## A target minimum direct gap among crystals that contain aluminium

Among 8 crystals that contain aluminium, one with a minimum direct gap of 1.8 eV is sought, within 0.1 eV. The minimum direct gap comes from LDA runs in SIESTA, one candidate after the other. All geometries come from an earlier relaxation with PBE+D3(BJ). For every candidate the mean atomic mass is known in advance:

```
candidate  structure  mean atomic mass (u)
AlB7N8          Pmm2                 13.42
ScAlTeSe2        R3m                 71.50
ScAl2B3N6       Amm2                 17.95
AlBN2          P-6m2                 16.45
AlB5N6         P-62m                 13.76
AlB4P5          Fmm2                 22.51
Al2BiPO8        P222                 35.16
AlB5N6           R32                 13.76
```

For crystals that contain aluminium, earlier results link a higher mean atomic mass to a smaller minimum direct gap in most cases, which helps pick the next candidate.

Starting with AlBN2 gives 2.3 eV. That is too high, so the next candidate has a higher mean atomic mass: AlB4P5, at 22.51 u. It gives 0.5 eV. Linear estimate: a mean atomic mass of about 18.13 u. Nearest remaining candidate: ScAl2B3N6, at 17.95 u. Result: 1.9 eV. This is the crystal that was looked for, so the search ends.